At which biaxial strain in the (0001) plane does NaNbN2 (R-3m) attain a minimum direct gap of 1.206 eV, within 0.006 eV? WC calculations in SIESTA address this. Before the present calculations, each structure was relaxed with r2SCAN. We considered exclusively the values 0, +1, +2 and +3 %.

We start at 0 % and obtain 1.246 eV. An initial calculation at the limit of the range gave a value above the target. Only settings in one direction are therefore left, and +2 % follows with 1.168 eV.

Following a straight line through the latest pair of runs points to roughly +1.0 %. The calculation at +1 % returns 1.208 eV. Since this matches the target of 1.206 eV within the tolerance, no further runs are needed.